For NbWMo2S8 (Pmm2), the aim is a density of 5.609 g/cm³, within 0.010 g/cm³. The question is what biaxial strain in the (010) plane gets there, and r2SCAN+D3(BJ) calculations in VASP answer it. Not every setting is open to calculation. Runs can be carried out at -3, -2, -1 and 0 % only.

At 0 %, the starting point, the result is 5.519 g/cm³. The result so far is too low, and physics points the way: stretching a crystal usually lowers its density. Moving accordingly to -1 % gives 5.612 g/cm³. That is within the tolerance, so the search ends after two runs. For exactly 5.609 g/cm³, interpolation between the runs gives a setting of about -0.97 %.